# Finding the biaxial strain in the (0001) plane at which Pb2SeS (R-3m) reaches a chosen minimum direct gap

The aim here is a minimum direct gap of 0.469 eV for Pb2SeS (R-3m), accurate to 0.002 eV, and the setting to vary is the biaxial strain in the (0001) plane. All runs use PW91 in FLEUR MaX-R8.1. The geometry of each crystal comes from an earlier relaxation with PBE. The calculations are limited to a fixed set of settings, namely -1.5, -0.75, 0, +0.75 and +1.5 %, and no values in between are available.

The first run, at 0 %, gives 0.464 eV.

The value is below the target. With a single point the direction is not yet known, so a second run follows at +1.5 %. It gives 0.485 eV.

The target lies between the results at 0 % and +1.5 %, so we try +0.75 %, which lies between them. It gives 0.475 eV.

No setting delivers a result within the tolerance. The target of 0.469 eV is bracketed by the adjacent settings 0 % and +0.75 %, but neither one is close enough. We therefore report 0 %, with 0.464 eV, as the nearest, and note that a linear estimate puts the target at about +0.34 %.

In order of execution, the runs discussed so far are summarised below.

| strain (%) | minimum direct gap (eV) |
|---|---|
| 0 | 0.464 |
| 1.5 | 0.485 |
| 0.75 | 0.475 |